The task is to determine the pressure that brings the maximum zone-centre phonon frequency without LO shift of Al2Cu (antifluorite) to 332.95 cm⁻¹ ± 4.00 cm⁻¹, by calculations with PBEsol in GPAW 26.7.0. No setting other than 0, 5, 10 and 20 GPa is available for a run.

The search begins at 0 GPa, which gives 286.32 cm⁻¹.

A value too low at the extreme setting leaves settings on one side only. Of these, 10 GPa comes next. Its result is 331.63 cm⁻¹.

The search ends here, after two runs. The result is within the tolerance.